Task: among 10 crystals of space group R3, find one with a band gap of 2.48 eV, within 0.10 eV. I compute one candidate at a time, using LDA in PySCF. The structures were relaxed beforehand with PBEsol. Known mean atomic mass for all candidates:

\begin{tabular}{lr}
\hline
candidate & mean atomic mass (u) \\
\hline
InAu4Sb & 171 \\
InAu4Bi & 185 \\
ScAlGa2O6 & 31 \\
Au6AsPS6 & 106 \\
Al5BN6 & 19 \\
Ge3Sn3N8 & 49 \\
Al2GaInO6 & 33 \\
YAlGa2O6 & 35 \\
Zr3Ge3N8 & 43 \\
InAu4Sn & 170 \\
\hline
\end{tabular}

Earlier results for crystals of space group R3 show that those with a higher mean atomic mass mostly have a smaller band gap. I use this to choose candidates.

I start with ScAlGa2O6. Its band gap comes out at 3.59 eV.

That is above the target. Next is Ge3Sn3N8, with a higher mean atomic mass of 49 u. Result: 0.82 eV.

A linear estimate gives a mean atomic mass of about 38 u. Among the remaining candidates, YAlGa2O6 is closest with 35 u. It gives 3.14 eV.

The last two results, joined by a straight line, point to a mean atomic mass of about 39 u. I pick Zr3Ge3N8, at 43 u, and get 2.23 eV.

I found no match. From the results so far and the rule behind the search, the crystal I want should have a mean atomic mass between 35 u and 43 u, but none of the untried candidates falls in that range. The closest was Zr3Ge3N8, at 2.23 eV.